The task is to identify, from 10 crystals of space group Cmmm, a crystal whose transverse speed of sound equals 4.125 km/s within 0.090 km/s. I proceed candidate by candidate, calculating the transverse speed of sound with HSE06 in the unnamed plane-wave code.

The following table summarises the mean nearest-neighbour distance of each candidate, taken from calculations carried out earlier.

<table>
<tr><th>candidate</th><th>mean nearest-neighbour distance (Å)</th></tr>
<tr><td>GaMoO4</td><td>1.9265</td></tr>
<tr><td>Zn2CdCo6Si3</td><td>2.3698</td></tr>
<tr><td>AlMoO4</td><td>1.8911</td></tr>
<tr><td>InMoO4</td><td>1.9674</td></tr>
<tr><td>Ti6Co2NiW3</td><td>2.6215</td></tr>
<tr><td>La4TeSO4</td><td>2.5883</td></tr>
<tr><td>Al3Rh5</td><td>2.5510</td></tr>
<tr><td>HfTi2N</td><td>2.1015</td></tr>
<tr><td>CoIr2Sn3</td><td>2.6557</td></tr>
<tr><td>Al4Ni3Ag</td><td>2.5249</td></tr>
</table>

To choose among the candidates, I rely on a trend seen in earlier results for crystals of space group Cmmm: where the mean nearest-neighbour distance is larger, the transverse speed of sound is mostly lower.

1. The search starts with La4TeSO4. Its transverse speed of sound is 2.155 km/s.
2. The result is below the target. Moving to a smaller mean nearest-neighbour distance, I took GaMoO4, at 1.9265 Å, which gives 4.514 km/s.
3. A straight line through the last two results puts the target at a mean nearest-neighbour distance of about 2.0356 Å. Of the remaining candidates, HfTi2N comes nearest, at 2.1015 Å, and it gives 3.701 km/s.
4. The straight line through the previous two points meets the target at a mean nearest-neighbour distance near 2.0102 Å. I chose InMoO4, at 1.9674 Å, as the nearest remaining candidate and found 3.792 km/s.

In all, I made four runs in this search. On the evidence of those runs and of the rule by which candidates were chosen, the crystal I was seeking should have a mean nearest-neighbour distance between 1.9265 Å and 1.9674 Å, but no candidate left untried lies in that interval. The closest value among my results was 3.792 km/s, obtained for InMoO4.